Screening crystals of space group I-4m2 by volume per atom

Among 14 crystals of space group I-4m2, one with a volume per atom of 6.26 Å³ (tolerance 0.40 Å³) is sought. Each candidate is calculated separately, PBE in the unnamed plane-wave code.

The table lists the mean atomic mass, known beforehand, for each candidate.

```
candidate  mean atomic mass (u)
Be3Se2S                      36
Al2GaP3                      36
Al2BAs3                      48
ZnCd2S3                      64
Zn2Cd3O5                     55
MgCd2S3                      58
Cd2Hg3Se5                   122
Al2Ga3P5                     42
Be3S5                        23
Al3BSb2                      56
BC5                          12
Zn5S3O2                      46
AlB2P3                       24
Al3B2P5                      26
```

In earlier results for crystals of space group I-4m2, mean atomic mass and volume per atom mostly rise together: a higher mean atomic mass goes with a larger volume per atom. The next candidate is chosen on that basis.

First candidate: Al3B2P5, volume per atom 16.96 Å³. Too high, so a crystal with a lower mean atomic mass is next: Be3S5 (mean atomic mass 23 u). It gives 17.41 Å³. Be3S5 does not follow the trend in mean atomic mass and moves away from the target. Proceeding with the remaining candidates. To bring the value down, BC5 is chosen for its lower mean atomic mass (12 u). Result: 6.01 Å³. The result is close enough to 6.26 Å³, and the search ends with this crystal.